## Locating a crystal with a chosen volume per atom among crystals that contain chromium

We searched 13 crystals that contain chromium for a volume per atom of 8.469 Å³ (within 0.400 Å³). The volume per atom of each candidate was computed in turn with MACE-MPA-0 in MACE. We start from the mean atomic mass, known in advance for all candidates:

| candidate | structure | mean atomic mass (u) |
|---|---|---|
| NaCrO2 | C2/m | 26.75 |
| CrAgO2 | R-3m | 47.97 |
| Ta3CrC2 | P6_3/mmc | 103.14 |
| CrHO2 | Pnma | 21.25 |
| Cr3Mo3CN5 | P3m1 | 43.82 |
| CrBeN2 | P6_3/mmc | 22.26 |
| Cr3CN2 | P-3m1 | 32.67 |
| TiCrCuS4 | Imma | 41.66 |
| TaNb3Cr8 | P3m1 | 72.97 |
| CrCoRuSi | F-43m | 60.02 |
| TiCr3Si4 | R3 | 39.52 |
| YCrO3 | R-3c | 37.78 |
| Cs2NaCrF6 | Fm-3m | 45.48 |

We are guided by earlier results for crystals that contain chromium, in which a higher mean atomic mass mostly came with a larger volume per atom.

The search starts with Ta3CrC2, which gives 13.009 Å³.

To bring the result down, we pick a crystal with a lower mean atomic mass, namely TaNb3Cr8 (72.97 u), and obtain 14.077 Å³.

Contrary to the rule of thumb, TaNb3Cr8 takes us further from the target. The mean atomic mass evidently does not decide everything, and the search goes on. Being above the target, this calls for a candidate with a lower mean atomic mass. Cr3CN2, at 32.67 u, gives 8.308 Å³.

That result lies within the tolerance, which makes this crystal the one sought. The search took three runs in total.